Which of 10 crystals that contain tantalum has a volume per atom of 14.73 Å³, within 0.20 Å³? The volume per atom is calculated for one candidate at a time with RPBE in VASP.

For each candidate, the mean atomic mass is known in advance, as listed below.

| candidate | structure | mean atomic mass (u) |
|---|---|---|
| TaWC | P3m1 | 126 |
| Ta3NbC2 | P3m1 | 110 |
| TaO2 | rutile | 71 |
| TaNbC2 | P-6m2 | 74 |
| TaGe2Sb | R3m | 112 |
| ZrHf2TaN4 | I-4m2 | 86 |
| TaNbN2 | Pmm2 | 75 |
| TaNbN2 | Pc | 75 |
| TaN | I4_1md | 97 |
| TaNb3N4 | C2 | 64 |

For crystals that contain tantalum, previous results link the two properties. A higher mean atomic mass usually comes with a larger volume per atom. This guides the choice.

For ZrHf2TaN4, the first candidate, the calculation yields 11.71 Å³. Since the value is too low, the next candidate should have a higher mean atomic mass. For Ta3NbC2 (110 u), the result is 14.21 Å³. Through the two latest results we draw a straight line, which meets the target near a mean atomic mass of 115 u. We take TaGe2Sb, with 112 u, and obtain 21.79 Å³. After three runs, the search has not found the wanted crystal. The results and the guiding rule place its mean atomic mass between 110 u and 112 u, with 14.73 Å³ as the aim. No untried candidate falls in this interval. The nearest value came from Ta3NbC2, with 14.21 Å³.